The question to be answered is at which pressure the Fermi velocity of Ir (fcc) reaches 8.07 ×10⁵ m/s, within 0.02 ×10⁵ m/s. It is answered by calculations with WC in FLEUR. The calculations were performed on structures previously relaxed with PBEsol. The settings at which a calculation may be performed are restricted to 0, 4, 8 and 12 GPa.

A first run is made at 12 GPa, and a value of 8.22 ×10⁵ m/s is obtained. The value from the first run, made at a limiting setting, is too high. The search is thus confined to one side, and 4 GPa is tried next, giving 8.01 ×10⁵ m/s. The linear estimate from the last two runs is about 6.3 GPa. Since 8 GPa is the nearest available setting, it is chosen, and it gives 8.12 ×10⁵ m/s. The target of 8.07 ×10⁵ m/s cannot be met with the available settings. It falls between the results for the adjacent settings 4 GPa and 8 GPa, neither of which is close enough. The setting 8 GPa is the nearest, with 8.12 ×10⁵ m/s. By straight-line interpolation, the target would be reached at about 6.2 GPa.